Which biaxial strain in the (001) plane gives Mg2Pb3SeS4 (Imm2) a density of 6.12 g/cm³? A result within 0.01 g/cm³ counts as a hit. Runs are made with PBEsol in VASP. The runs are limited to 0, +1, +2 and +3 %.

We begin with +3 %. This gives 6.04 g/cm³. The last result was too low. The next step follows from the fact that stretching a crystal usually lowers its density. We therefore try +2 %. The run gives 6.12 g/cm³. This value is close enough to the target. No further runs are needed.